### Na2HgI4 (I-4): finding the biaxial strain in the (001) plane that gives the wanted in-plane stress

For Na2HgI4 (I-4), which biaxial strain in the (001) plane gives an in-plane stress of 0.11 GPa? A result within 0.01 GPa counts. We find out with PBEsol in VASP. Keep the available settings in mind. They are -2, -1, +1 and +2 %, and nothing in between.

We start at −1 %. The result is −0.07 GPa. The last value was too low. Since more stretching needs more tensile stress, the right move is toward +1 %. The result there is 0.06 GPa. From the last two runs, a linear estimate puts the target at about +1.8 %. We take +2 %, the closest available. It gives 0.10 GPa. That is within the tolerance, so the search stops here.